This search runs through 9 crystals of space group P3m1 one by one. It stops at a maximum zone-centre phonon frequency without LO shift of 403 cm⁻¹, within 20 cm⁻¹. All calculations use SevenNet-l3i5 in SevenNet 0.13.0. Each candidate has a volume per atom from earlier calculations. These are listed below.

```
candidate   volume per atom (Å³)
Al6CoNiRu                 15.549
MgZnCd2Te4                34.290
TiCr4CN4                   8.598
Fe3Co10Pd                 10.791
Al7Co4Rh3                 13.889
Si2GeSnC2                 15.581
In3BN4                    13.611
Ti3V3Al2C4                11.893
MnZnSO                    17.029
```

Earlier results cover crystals of space group P3m1. In these, the maximum zone-centre phonon frequency without LO shift is mostly lower where the volume per atom is larger. The search uses this as a guide.

The first candidate is Si2GeSnC2. Its maximum zone-centre phonon frequency without LO shift comes out at 815 cm⁻¹.

Too high. MgZnCd2Te4, with a larger volume per atom of 34.290 Å³, comes next. It yields 232 cm⁻¹.

That is too low. The next candidate has a smaller volume per atom: MnZnSO, at 17.029 Å³. It gives 400 cm⁻¹.

This is the crystal sought. The search ends after three runs.